### Selecting from crystals that contain osmium a crystal with a chosen shear modulus

Calculations with PET-MAD-S 1.6 in UPET 0.3.1 are used to find which of 12 crystals that contain osmium has a shear modulus of 33 GPa, within 3 GPa. They are made for one candidate at a time. Previous calculations provide the mean nearest-neighbour distance for all candidates. They are shown in the table that follows.

| candidate | mean nearest-neighbour distance (Å) |
|---|---|
| OsSe2 (Pnnm) | 2.463 |
| LuYAgOs (F-43m) | 2.995 |
| OsBiP (Pmn2_1) | 2.470 |
| Al4RuOs (Pmc2_1) | 2.579 |
| OsAs2 (Pnnm) | 2.459 |
| YMgScOs (F-43m) | 2.980 |
| Al4RuOs (P2_1/c) | 2.575 |
| LaYMgOs (F-43m) | 3.125 |
| ZrOs (CsCl type) | 2.834 |
| OsTeSe (Pmn2_1) | 2.557 |
| LuYMgOs (F-43m) | 3.026 |
| LuYCuOs (F-43m) | 2.926 |

Earlier results for crystals that contain osmium show that those with a larger mean nearest-neighbour distance mostly have a lower shear modulus. This guides the choice of the next candidate.

For LuYCuOs, the first candidate, the calculation gives a shear modulus of 37 GPa. This is too high, so the next candidate should have a larger mean nearest-neighbour distance: YMgScOs, with a mean nearest-neighbour distance of 2.980 Å. It gives 32 GPa. Its result lies within the tolerance of the target, so this is the crystal sought, found after two runs.